The search described below seeks the strain along [1-100] under uniaxial stress at which Al3InC3 (P-6m2) has a transverse strain of -0.230 %, within 0.050 %, with every run done with MACE-MPA-0 in MACE. Runs are available at -1.5, -0.75, +0.75 and +1.5 % and at no other settings, which means the setting in question can only be one of these.

The search begins at -0.75 %, where the result is 0.231 %. It is known that a crystal that is stretched in one direction usually shrinks across it. With the current value too high, this pointed the search toward +0.75 %, and the run there gave -0.236 %. The result is within the tolerance of the target, which concludes the search.